Matching a target substitution energy within mercury-doped crystals

We search 11 mercury-doped crystals for a substitution energy of 6.7 eV within 0.2 eV, computing one candidate at a time with MACE-MPA-0+D3(BJ) in MACE 0.3.16.

For each candidate we already know the distance to the site's neighbours from previous calculations, as the table shows.

```
candidate   crystal structure                      defect  mean distance to neighbours (Å)
ScAlN2                   R-3m  Hg-doped, cell of 32 atoms                           2.2725
Zn5Te4Se                  R3m  Hg-doped, cell of 40 atoms                           2.7842
ZnAl2O4                spinel  Hg-doped, cell of 28 atoms                           2.2301
AlAgS2                  I-42d  Hg-doped, cell of 32 atoms                           2.5308
ZnSnTe2                   R3m  Hg-doped, cell of 28 atoms                           2.7923
AlIn5P6                    Pm  Hg-doped, cell of 24 atoms                           2.5372
GaAlAs2                  P3m1  Hg-doped, cell of 36 atoms                           2.6139
K2NaGaAs2                C2/c  Hg-doped, cell of 24 atoms                           2.7685
Ga4In2AsP5                 Cm  Hg-doped, cell of 24 atoms                           2.5208
Cu2AgPS4                I-42m  Hg-doped, cell of 32 atoms                           2.5388
CdTe                   P3_121  Hg-doped, cell of 24 atoms                           2.8725
```

The choice follows a trend from earlier results for mercury-doped crystals. Where the distance to the site's neighbours is larger, the substitution energy is mostly lower.

You start with Hg-doped ZnAl2O4, which gives 9.3 eV.

That is too high, so the next candidate has a larger distance to the site's neighbours: Hg-doped Ga4In2AsP5, with 2.5208 Å. It gives 0.8 eV.

Joining the last two results by a straight line, you expect the target at a distance to the site's neighbours of about 2.3190 Å. You pick Hg-doped ScAlN2, at 2.2725 Å, and get 6.8 eV.

The value is close enough to 6.7 eV, so this crystal is the answer.